At which pressure does the volume per atom of ScAlO3 (I4/mcm) reach 9.12 Å³, within 0.03 Å³? This section answers the question with WC calculations in SIESTA. Keep in mind that the settings are fixed in advance. Only 0, 4, 8 and 16 GPa can be used.

The first run, at 0 GPa, gives 9.38 Å³. At this point the value is too high. It is known that pressure lowers the volume per atom, so the search moves to 8 GPa. The result there is 9.05 Å³. Between 0 GPa and 8 GPa, the value passes the target. So the next run is at 4 GPa, and it yields 9.21 Å³. No available setting meets the tolerance. The neighbouring settings 4 GPa and 8 GPa give results on either side of 9.12 Å³, and of these 8 GPa comes closest with 9.05 Å³. Interpolating linearly between them, the target would be reached at about 6.3 GPa.